# Selecting among point defects in crystals that contain germanium by maximum gap near the Fermi level

Which of 12 point defects in crystals that contain germanium has a maximum gap near the Fermi level of 1.198 eV, within 0.100 eV? The maximum gap near the Fermi level is calculated with PBEsol in the unnamed plane-wave code, one candidate at a time. Earlier calculations give the distance to the site's neighbours for every candidate, as listed below.

```
candidate	crystal structure	defect	mean distance to neighbours (Å)
GeSb2Te4	–	Bi-doped, sheet, cell of 28 atoms	3.111
SiGeO4	C222_1	In-doped, cell of 24 atoms	2.027
Ge4Sn2Te3Se3	Cm	Bi-doped, cell of 36 atoms	3.057
MgGeN2	Pna2_1	Sn-doped, cell of 32 atoms	2.044
Ca3GeS	Pnma	12.5% N	2.450
Ge2SnN4	Imma	O-doped, cell of 28 atoms	2.132
Na2Ge3P3	C2/m	Ba-doped, cell of 32 atoms	3.434
Si2GeN4	Pm	12.5% Bi	2.127
Si3GeO8	P2/m	Al-doped, cell of 48 atoms	1.871
SiGe5N8	Pm	In-doped, cell of 28 atoms	2.038
Sr2GeS4	P2_1/m	Lu-doped, cell of 28 atoms	2.843
Ca4GeN4	P2_1/c	Pb-doped, cell of 36 atoms	2.172
```

For point defects in crystals that contain germanium, earlier results link the distance to the site's neighbours to the maximum gap near the Fermi level: where the distance to the site's neighbours is larger, the maximum gap near the Fermi level is mostly smaller. The choice of candidates follows this.

The first candidate is Al-doped Si3GeO8, with a maximum gap near the Fermi level of 3.872 eV. The target lies below this value, so Bi-doped Ge4Sn2Te3Se3, at a larger distance to the site's neighbours of 3.057 Å, is calculated next: 0.202 eV. The last two results, joined by a straight line, point to a distance to the site's neighbours of about 2.735 Å. Lu-doped Sr2GeS4, at 2.843 Å, is the closest left and gives 1.069 eV. The result falls short of the target. Ca3GeS with 12.5% N, whose distance to the site's neighbours is smaller at 2.450 Å, follows and gives 0.626 eV. Contrary to the rule, Ca3GeS with 12.5% N leads away from the target. The distance to the site's neighbours alone does not decide the outcome, and the search continues. Since the value is below the target, Pb-doped Ca4GeN4 is chosen for its smaller distance to the site's neighbours of 2.172 Å. Its result is 1.251 eV. This is the crystal that was looked for, and the search ends.